**Looking for the biaxial strain in the (001) plane that gives Sr2ZrSnO6 (I4/m) the wanted minimum direct gap**

Looking for the biaxial strain in the (001) plane that puts the minimum direct gap of Sr2ZrSnO6 (I4/m) at 4.653 eV to within 0.010 eV, using rSCAN calculations in VASP. All geometries had been relaxed with r2SCAN before this step. The available settings are limited to 0, +0.75, +1.5 and +2.25 %, and the answer must be sought among these.

First run at +1.5 %: 4.581 eV.

That is too low, and one run doesn't show which way to go, so we tried +2.25 % next. It gives 4.506 eV.

A straight line through the last two runs hits the target at about +0.78 %. The nearest available setting is +0.75 %, which gives 4.656 eV.

That is within the tolerance, so the search stops here after three runs.